## Finding the pressure that gives LiNbO3 (R-3c) its target minimum direct gap

We want the pressure at which the minimum direct gap of LiNbO3 (R-3c) comes to 2.552 eV, give or take 0.008 eV. Calculations with PBE in CP2K should tell us. Keep in mind that the calculations can only be done at 0, 4, 8 and 16 GPa.

At 8 GPa, the first result is 2.641 eV. Since the result is too high and a single run gives no direction, we add a run at 16 GPa, which gives 2.717 eV. A linear estimate from the last two points puts the target near -1.4 GPa, so we run the closest setting, 0 GPa, and get 2.554 eV. Good enough: it is inside the tolerance band around 2.552 eV, so no further runs are needed.